The question is at which biaxial strain in the (001) plane the mean nearest-neighbour distance of AlRu (CsCl type) comes to 2.5709 Å to within 0.0030 Å. It is answered by calculations with r2SCAN in VASP. Calculations can be carried out at the following settings only: -3, -1.5, 0, +1.5 and +3 %.

First setting: 0 %. Result: 2.5827 Å. The current result is too high. It is known that stretching a crystal usually moves its atoms apart, so the search moves to −3 %, where the value is 2.5574 Å.

The last two runs, joined by a straight line, place the target at about −1.4 %. At −1.5 %, the nearest setting available, the result is 2.5692 Å. With this result inside the tolerance, the search is concluded.